Control of the pressure of CuI (zinc blende) by way of the biaxial strain in the plane normal to [111]

The task is to determine the biaxial strain in the plane normal to [111] that brings the pressure of CuI (zinc blende) to -0.58 GPa ± 0.10 GPa, by calculations with LDA in the unnamed code. Runs can be performed at -2.08, -1.67, -0.83, -0.42, +0.42, +0.83, +1.25, +1.67, +2.08 and +2.5 % and at no other settings.

The first run, at +0.42 %, gives -0.27 GPa. So far the result is too high. It is known that stretching a crystal lowers the pressure in it. The search therefore moves to +2.08 %, which gives -1.32 GPa. A linear estimate from the last two results puts the target near +0.91 %. The closest setting available, +0.83 %, gives -0.54 GPa. With the target at -0.58 GPa, the result falls within the tolerance. The search therefore stops.